At which biaxial strain in the (0001) plane does the mean nearest-neighbour distance of NbWTeSe3 (P3m1) reach 2.6109 Å, within 0.0020 Å? Calculations with r2SCAN+rVV10 in the unnamed code answer the question. Calculations are available only at -3, -1.5, 0, +1.5 and +3 %.

The calculation at 0 %, the first in the series, gives 2.5987 Å. So far the value is too low. It is known that stretching a crystal usually moves its atoms apart, and this points to +3 % as the next setting. The calculation there gives 2.6218 Å. A straight line through the last two runs reaches the target at about +1.6 %. The nearest available setting is +1.5 %, which gives 2.6098 Å. The target is reached within the tolerance, and the search finishes here.